At which share of W replaced by Nb does the lattice parameter b of Ta3W5 (Pmmm) come to 4.5287 Å, within 0.0030 Å? I used r2SCAN calculations in VASP to find out. Calculations are possible at 0, 20, 60, 80 and 100 % only, and at no other setting.

My first run was at 60 %, and the result is 4.6154 Å. This is above the target. To learn which way to go, I made a second run at 20 % and obtained 4.5364 Å.

Not yet far enough, though in the right direction. At 0 % the result is 4.5287 Å. With 4.5287 Å at 0 %, the target is met after three runs.

The following table repeats each run described above, in the sequence in which it was made.

```
share replaced (%)   b (Å)
60                  4.6154
20                  4.5364
0                   4.5287
```